Question: what pressure gives ScAl2GaN4 (P-42m) a band gap of 4.429 eV, within 0.005 eV? Runs at several settings with HSE06 in PySCF answer it. Before these calculations, the structures had been relaxed with PBEsol. Only the following settings can be run: 0, 5, 10 and 15 GPa.

Run 1 is at 0 GPa. It gives 4.319 eV. First run: extreme setting, value too low. Only the settings on one side remain, so 10 GPa comes next. Result: 4.417 eV. That moved toward the target without reaching it. Going further, to 15 GPa, gives 4.430 eV. The result falls within the tolerance. No further runs are needed. If the runs are interpolated, the value 4.429 eV is reached at roughly 14.62 GPa.